For ZrO2 (Pnma), the share of O replaced by S is varied until the lattice parameter c comes to 6.844 Å, within 0.100 Å. The calculations use r2SCAN in the unnamed plane-wave code. Calculations are limited to 0, 25, 75 and 100 %.

At 100 %, the result is 8.155 Å. Because the first run sat at the edge of the range and its value was too high, the search can only move in one direction. 25 % is next and yields 7.166 Å. From the last two runs, a linear estimate gives roughly 1 %. The closest setting that can be used is 0 %. It yields 6.497 Å. The search ends without a match. Interpolating linearly between 0 % and 25 % puts 6.844 Å near 13 %, but no available setting lies there. 25 % comes closest, at 7.166 Å.